To identify which of 12 crystals of two elements has a shear modulus of 88.9 GPa, within 5.0 GPa, candidates are calculated singly with PBE in the unnamed plane-wave code. Values of mean nearest-neighbour distance for all candidates are available from previous calculations:

| candidate | mean nearest-neighbour distance (Å) |
|---|---|
| HfMn (WC type) | 2.86 |
| SiGe11 (P3m1) | 2.47 |
| PtSi (wurtzite) | 2.34 |
| NbGe2 (P6_222) | 2.69 |
| BP (wurtzite) | 1.96 |
| TiPd3 (Cu3Au type) | 2.78 |
| BaS (rock salt) | 3.21 |
| CdTe (zinc blende) | 2.87 |
| SnO2 (P4_2/mnm) | 2.09 |
| SiGe (Pmma) | 2.42 |
| B6Sb (R-3m) | 1.82 |
| EuO (rock salt) | 2.53 |

Among crystals of two elements, those with a larger mean nearest-neighbour distance have mostly had a lower shear modulus in earlier results, and the search uses this as a guide.

First, B6Sb is calculated. Its shear modulus is 136.0 GPa. This is above the target, so the next candidate has a larger mean nearest-neighbour distance: PtSi, with a mean nearest-neighbour distance of 2.34 Å. It gives 9.6 GPa. Linear estimation from the last two results places the target near a mean nearest-neighbour distance of 2.01 Å. The closest remaining candidate is BP, at 1.96 Å, which gives 162.3 GPa. The linear estimate from the last two results is a mean nearest-neighbour distance of about 2.14 Å. SnO2, with 2.09 Å, is the nearest remaining candidate. Its result is 84.3 GPa. The search ends here, since this crystal meets the target within the tolerance.